**A target minimum direct gap among crystals of space group R-3m**

We look among 9 crystals of space group R-3m for one whose minimum direct gap is 0.624 eV, to within 0.080 eV. Each candidate is calculated separately with AM05 in VASP. The geometries come from an earlier relaxation with PBE, not from the method used for the values.

The table lists the known mean atomic mass of each candidate.

```
candidate  mean atomic mass (u)
ZrSn3S8                   58.65
Y3In2N5                   56.64
Sc3In2N5                  43.45
ScGaN2                    35.67
Al3In2N5                  38.06
Li2ICl                    44.06
Sc4In3N7                  44.45
ScInN2                    46.95
Ga3In2N5                  50.88
```

Earlier results on crystals of space group R-3m link the two properties. Where the mean atomic mass is higher, the minimum direct gap is mostly smaller, and this guides which candidate to try. Starting with Sc4In3N7, we get a minimum direct gap of 1.546 eV. Too high. So next a crystal with a higher mean atomic mass: Y3In2N5, whose mean atomic mass is 56.64 u. It gives 1.669 eV. The rule of thumb fails for Y3In2N5: its result moves away from the target. The mean atomic mass is not the whole story, and we keep going. Since that is too high, we pick a crystal with a higher mean atomic mass, namely ZrSn3S8 at 58.65 u. It gives 0.695 eV. With 0.695 eV, ZrSn3S8 is within the tolerance. Done after three runs.